The task is to find, among 10 films that contain arsenic, a crystal with a surface energy of 0.455 J/m², give or take 0.020 J/m². We compute the candidates one by one with HSE06 in VASP.

Earlier calculations provide the following values of mean nearest-neighbour distance for the candidates.

| candidate | crystal structure | film | mean nearest-neighbour distance (Å) |
|---|---|---|---|
| ZnAlAsSe(11-20) | R3m | 4.0 Å | 2.3824 |
| Al3Ga3Sb2As3P(010) | Cm | 6.1 Å | 2.4526 |
| AlCdAsSe(11-20) | R3m | 4.1 Å | 2.4293 |
| Al4Sb2AsP(010) | Cm | 10.4 Å | 2.4477 |
| Al2BAs3(010) | Imm2 | 17.1 Å | 2.2199 |
| SrZnAsF(100) | P4/nmm | 6.1 Å | 2.4248 |
| AlInAs2(11-20) | P3m1 | 16.6 Å | 2.4922 |
| Al2AsP(100) | Pmn2_1 | 9.8 Å | 2.3599 |
| Al4GaAsP4(010) | Cm | 7.8 Å | 2.3402 |
| AgPbAsS3(001) | P2_1/c | 3.6 Å | 2.3890 |

We use a trend from earlier results for films that contain arsenic: where the mean nearest-neighbour distance is larger, the surface energy is mostly lower.

1. We calculate AgPbAsS3(001) first and get 0.151 J/m².
2. This is too low, so we pick a crystal with a smaller mean nearest-neighbour distance: Al4GaAsP4(010), at 2.3402 Å. It gives 0.907 J/m².
3. The linear estimate is a mean nearest-neighbour distance of about 2.3694 Å. The closest remaining candidate is Al2AsP(100), at 2.3599 Å, which gives 0.799 J/m².
4. This is too high, so we pick a crystal with a larger mean nearest-neighbour distance: ZnAlAsSe(11-20), at 2.3824 Å. It gives 0.466 J/m².

That is the crystal we were after. The search ends.